This search goes through 10 crystals of space group I4/mmm looking for an elastic constant C13 of 76 GPa (tolerance 6 GPa). Each candidate is calculated on its own, using SevenNet-l3i5 in SevenNet 0.13.0.

Earlier calculations give the formation energy for all candidates, collected in this table.

```
candidate	formation energy (eV/atom)
Na4MnTe2Cl2	-1.0531
Ni2IrSi6	-0.4249
Na4ZnTe2Cl2	-1.0771
CoIrRu2	0.0616
Cs2CdF4	-2.5720
CoNi4Si10	-0.3943
HfH2	-0.4756
Ag2BC2	1.1649
Sr2AgO4	-1.5643
LaCo2C2	-0.2217
```

For crystals of space group I4/mmm, past results show formation energy and elastic constant C13 mostly rising together: a higher formation energy, a higher elastic constant C13. That steers the search.

1. Run 1 is Na4ZnTe2Cl2, and the elastic constant C13 comes out as 8 GPa.
2. Too low, so we chose LaCo2C2, with a higher formation energy of -0.2217 eV/atom. It gives 72 GPa.

So this crystal is the one the search was after. Done after two runs.